I wanted to find out which of 11 crystals that contain oxygen had an effective hole mass of 0.688 mₑ, within 0.050 mₑ. The candidates were calculated one at a time with LDA in ABINIT. All crystals had first been relaxed with PBE, and these structures were then used for the calculations.

For each candidate, the minimum direct gap was known from earlier calculations. The values were as follows.

| candidate | minimum direct gap (eV) |
|---|---|
| NaLiNb2O4 (P-3m1) | 1.585 |
| TiSiO4 (P-42_1m) | 1.491 |
| PbTiO3 (cubic perovskite) | 1.637 |
| NaLiV2O4 (P-3m1) | 1.168 |
| LiYSO (P3m1) | 2.346 |
| NaBiO2 (R-3m) | 1.502 |
| TiSiO4 (Cmmm) | 0.997 |
| ZrHfPb2O6 (P4mm) | 2.312 |
| RbBiO2 (R-3m) | 1.551 |
| NaLiTa2O4 (P-3m1) | 1.599 |
| LiYSeO (P3m1) | 1.584 |

Earlier results showed a trend for crystals that contain oxygen: those with a larger minimum direct gap mostly had a smaller effective hole mass. This guided which candidate was tried. The search began with TiSiO4 (Cmmm). Its effective hole mass came out as 1.864 mₑ. This was too high, so a crystal with a larger minimum direct gap was chosen next: PbTiO3, whose minimum direct gap was 1.637 eV. It gave 0.438 mₑ. A linear estimate from the last two results placed the target at a minimum direct gap of about 1.525 eV. The nearest candidate left was NaBiO2 (1.502 eV), which gave 2.494 mₑ. The last two results, joined by a straight line, pointed to a minimum direct gap of about 1.621 eV. The next candidate was therefore NaLiTa2O4, with 1.599 eV, and it gave 0.675 mₑ. This identified the crystal that had been sought, so no more candidates were checked.